**Finding the strain along [110] under uniaxial stress that gives BAs (zinc blende) the right minimum direct gap**

This search looks for the strain along [110] under uniaxial stress that brings the minimum direct gap of BAs (zinc blende) to 2.904 eV, to within 0.020 eV, using PBE in ABINIT. The structures themselves were not optimized in this step but had already been relaxed with PBEsol. Because runs can only be performed at -2.25, -1.5, -0.75 and 0 %, the question comes down to choosing among these settings.

To begin with, a run at 0 % gives 3.273 eV. The search began at the edge of the range, where the result turned out too high. That narrowed the options to settings on one side only, and the following run, with −1.5 %, gives 3.039 eV. Fitting a straight line to the last two points puts the target near −2.37 %. At −2.25 %, the nearest setting available, the result is 2.916 eV. With that, the target of 2.904 eV is met within the tolerance, and three runs turned out to be enough.

Gathered in one place, the runs look like this, listed from first to last.

```
strain (%)  minimum direct gap (eV)
0                             3.273
−1.5                          3.039
−2.25                         2.916
```